### Screening crystals of space group I-42m by formation energy

Here the question is which of 8 crystals of space group I-42m has a formation energy of -0.21 eV/atom, within 0.04 eV/atom. To answer it, I calculate the formation energy with LDA in CP2K, one crystal at a time. For each candidate, the mean nearest-neighbour distance is known from earlier calculations and is given here.

| candidate | mean nearest-neighbour distance (Å) |
|---|---|
| Al2CuAgTe4 | 2.580 |
| MgCu2SiSe4 | 2.351 |
| TiCu2HgTe4 | 2.584 |
| Ga4GeSb2Te | 2.506 |
| ScTi2AgO6 | 2.008 |
| Mg2ZnCdS4 | 2.366 |
| CsAg2SbTe4 | 2.869 |
| Cs2HgSnTe4 | 3.013 |

For crystals of space group I-42m, earlier results suggest that the formation energy is mostly higher where the mean nearest-neighbour distance is larger. I let this guide the search.

My first calculation is for Al2CuAgTe4, and it gives -0.31 eV/atom. Since the value is too low, I choose a crystal with a larger mean nearest-neighbour distance, namely TiCu2HgTe4 at 2.584 Å. Its result is -0.20 eV/atom. This candidate is the one I wanted, found after two runs.